At which strain along [0001] under uniaxial stress does the mean nearest-neighbour distance of Mg2ZnO3 (P-3m1) come to 2.123 Å, to within 0.001 Å? Calculations with revPBE+D3(BJ) in SIESTA are used to answer this. Calculations are available only at the following settings: 0, +1, +2 and +3 %.

The initial setting is 0 %, and the corresponding result is 2.110 Å.

So far the result is too low. It is known that stretching a crystal usually moves its atoms apart. The search therefore moves to +1 %, which yields 2.114 Å.

The straight line defined by the last two runs meets the target at approximately +3.3 %. The next run is therefore made at +3 %, the nearest available setting, giving 2.123 Å.

The deviation from the target is within the tolerance, and the search stops here.

The table that follows gathers all of the runs described above, in their original order.

| strain (%) | mean nearest-neighbour distance (Å) |
|---|---|
| 0 | 2.110 |
| 1 | 2.114 |
| 3 | 2.123 |